One candidate at a time, the effective hole mass of 9 crystals of four elements is calculated with optB88-vdW in VASP until one comes to 0.62 mₑ, within 0.06 mₑ. The crystal structures had been relaxed beforehand with r2SCAN.

From earlier calculations, the band gap values are as follows.

| candidate | band gap (eV) |
|---|---|
| Y2TaNbO8 (P2) | 3.56 |
| MgZnCd2S4 (Cm) | 1.58 |
| ScPb2SbO6 (P4/mmm) | 2.36 |
| Zr4NiPt3Ge4 (R3m) | 0.87 |
| Al2Ga2As3P (P-4m2) | 1.18 |
| Sc2AlGaN4 (P3m1) | 2.73 |
| Al2CuAsSe2 (I-4m2) | 0.78 |
| ZrHf2SnS8 (I-42m) | 1.03 |
| ScAlIn2N4 (I-4m2) | 0.80 |

The choice follows a trend seen in earlier results for crystals of four elements: where the band gap is larger, the effective hole mass is mostly larger.

The search starts with Zr4NiPt3Ge4, which gives 0.48 mₑ. The result falls short of the target. Next is a crystal with a larger band gap, ZrHf2SnS8 (1.03 eV), which gives 0.63 mₑ. This crystal meets the criterion, so no further candidates are checked.